## A search among crystals of space group I4_1/a for a chosen mean nearest-neighbour distance

The task: among 10 crystals of space group I4_1/a, find one with a mean nearest-neighbour distance of 1.83 Å, within 0.01 Å. Each candidate is calculated in turn with PET-OMat-S in UPET. For every candidate, the mean atomic mass is known in advance:

```
candidate  mean atomic mass (u)
KRuO4                        34
CaWO4                        48
LuVO4                        48
ZrV2H4                       28
CdNi2O4                      42
SrWO4                        56
ZrSiO4                       31
CaNi2O4                      32
BaWO4                        64
YCrO4                        34
```

We can use a trend here. Earlier results for crystals of space group I4_1/a show that the mean nearest-neighbour distance is mostly larger where the mean atomic mass is higher. This points to the next candidate. For CaWO4, the first candidate, the calculation gives 1.94 Å. That is too high. So a crystal with a lower mean atomic mass comes next: CaNi2O4, whose mean atomic mass is 32 u. It gives 1.94 Å. The value is above the target. Next is ZrV2H4, with a lower mean atomic mass of 28 u. It gives 1.84 Å. That is close enough to 1.83 Å. The search ends after three runs.